**Finding the biaxial strain in the (001) plane that gives AlIn3Cu4O8 (C2/m) a chosen minimum direct gap**

We want to find the biaxial strain in the (001) plane at which AlIn3Cu4O8 (C2/m) has a minimum direct gap of 0.747 eV, with a tolerance of 0.009 eV. To do this, we run vdW-DF-cx calculations in SIESTA at several settings. Before these calculations, the structures had been relaxed with another method, PBEsol. The calculations can only be run at the following settings: -1.5, -0.75, 0, +0.75 and +1.5 %.

To start, we try -0.75 %, which gives 0.790 eV. The value is too high so far. Since one result says nothing about the direction, we try a second setting, +0.75 %, and obtain 0.695 eV. A linear estimate from the last two runs puts the target at roughly -0.07 %. The nearest setting available is 0 %, and the run there yields 0.745 eV. The value is within the tolerance, which completes the search after three runs.